This search covers 11 crystals that contain arsenic. The aim is a Debye temperature of 291 K, within 9 K, calculated with PET-OMat-S in UPET 0.3.1, one crystal after another.

Below, the table gives each candidate with its mean nearest-neighbour distance from earlier calculations.

| candidate | mean nearest-neighbour distance (Å) |
|---|---|
| GaIn3As2N2 (Fmm2) | 2.23 |
| Al4In2As3P3 (P3m1) | 2.47 |
| Al4AsP3 (P-43m) | 2.40 |
| Al5SbAs3P (Cm) | 2.47 |
| Al3In3SbAs2P3 (Pm) | 2.50 |
| Zn3GaNi3As (Amm2) | 2.55 |
| BAsO4 (I-4) | 1.52 |
| SrLiAs (P-6m2) | 2.81 |
| Ga2InAsP2 (P3m1) | 2.42 |
| Al4In4AsN7 (P3m1) | 2.01 |
| K4CdAsP (R3m) | 2.98 |

Earlier results for crystals that contain arsenic show that those with a larger mean nearest-neighbour distance mostly have a lower Debye temperature. This guides the choice of candidates. Starting candidate Al5SbAs3P. Result: 378 K. We need a lower value and turn to SrLiAs, with a larger mean nearest-neighbour distance of 2.81 Å. It returns 288 K. The result meets the target of 291 K, so this crystal is the answer.